Biaxial strain in the (001) plane required for a target mean nearest-neighbour distance in Zn2TeS (P-4m2)

This section determines the biaxial strain in the (001) plane for which Zn2TeS (P-4m2) has a mean nearest-neighbour distance of 2.4405 Å, with a tolerance of 0.0020 Å. The calculations were done with VASP 6.6.1 at the PBEsol level. Settings other than -1.5, 0, +1.5 and +3 % cannot be run.

A first calculation at 0 % yields 2.4282 Å. So far the value is too low. It is known that stretching a crystal usually moves its atoms apart. The next setting is therefore +3 %, which gives 2.4532 Å. A straight line through the last two points meets the target at about +1.5 %, so the next run is at +1.5 %, the nearest available setting. It gives 2.4403 Å. This meets the target of 2.4405 Å within the tolerance, and the search stops here.